The thickness of a film with (11-20) faces at which the minimum direct gap of CdZnS2 (R3m) reaches 2.44 eV, within 0.01 eV, was determined from r2SCAN calculations performed with VASP 6.6.1. Only the settings 5.9, 7.9, 9.9 and 11.8 Å could be sampled in the calculations.

A value of 2.29 eV resulted from the initial run at 11.8 Å. The first run was performed at an end of the range of settings and fell short of the target. The remaining candidates therefore lay on one side only, and the calculation was repeated with 9.9 Å, giving 2.34 eV. The result moved toward the target without reaching it. A run at 7.9 Å, further in the same direction, gave 2.44 eV. This meets the target: at 7.9 Å, a value of 2.44 eV is obtained, close to 2.44 eV, after three runs.